Suppose we want the density of HfMoO5 (Pm) to be 6.119 g/cm³, give or take 0.010 g/cm³. What biaxial strain in the (001) plane is needed? Calculations with PBEsol, using VASP, will tell us. Only the following settings are available for the runs: -1.5, -0.75, 0, +0.75 and +1.5 %.

We begin at 0 %, which gives 6.263 g/cm³. At the moment the value is too high. It helps to recall that stretching a crystal usually lowers its density. Following this, we choose +1.5 %, and the result is 6.115 g/cm³.

This is within the tolerance, so the search ends here. Interpolating between the runs we have made, exactly 6.119 g/cm³ corresponds to about +1.459 %.